Runs with MEAM in LAMMPS are to find the biaxial strain in the (001) plane at which the in-plane stress of Fe3Ni5 (Pmm2) is 1.34 GPa, within 0.30 GPa. Settings other than -1, -0.5, +0.5 and +1 % cannot be run.

At −1 % the result is −2.95 GPa.

More stretching needs more tensile stress. With the value too low, this points to +0.5 %, which gives 1.45 GPa.

That meets the target of 1.34 GPa within tolerance after two runs. Search complete.

An interpolation between runs puts exactly 1.34 GPa at about +0.463 %.